Which of 13 point defects in crystals that contain sulfur has a change in volume per atom of 2.347 %, within 0.200 %? The change in volume per atom is calculated with PET-OMat-S+D3(BJ) in UPET 0.3.1, one candidate at a time.

Earlier calculations provide the distance to the site's neighbours of all candidates. They are listed here.

```
candidate,crystal structure,defect,mean distance to neighbours (Å)
ZrHf2SnS8,P2/m,"Bi-doped, cell of 24 atoms",2.69
NbSeSBr2,C2/m,"Sb-doped, cell of 30 atoms",2.51
Hf2Sn2Se5S3,Pm,"Te-doped, cell of 24 atoms",2.89
Ga4Te2SeS,P3m1,"Zn-doped, cell of 32 atoms",2.44
Cd4Se3S,R3m,25% Au,2.54
Ga2SeS,P-6m2,"Cl-doped, cell of 32 atoms",2.54
Sn4SeS7,R3m,7.14% As,2.71
Hf2SeS3,P3m1,"Cl-doped, cell of 24 atoms",2.65
HgS,P3_221,"Cl-doped, cell of 24 atoms",2.64
SnS2,P6_3mc,6.25% As,2.69
WSeS,C2/m,"Bi-doped, cell of 24 atoms",2.85
Sn5Se6S4,P-3m1,25% P,2.54
Mo2Se3S,P3m1,"Cl-doped, cell of 24 atoms",2.48
```

For point defects in crystals that contain sulfur, earlier results link the distance to the site's neighbours to the change in volume per atom: where the distance to the site's neighbours is larger, the change in volume per atom is mostly larger. The choice of candidates follows this.

1. For Cl-doped HgS, the first candidate, the change in volume per atom comes out as 0.556 %.
2. Since the value is below the target, Bi-doped WSeS is chosen for its larger distance to the site's neighbours of 2.85 Å. Its result is 2.417 %.

This is the crystal sought. The search took two runs.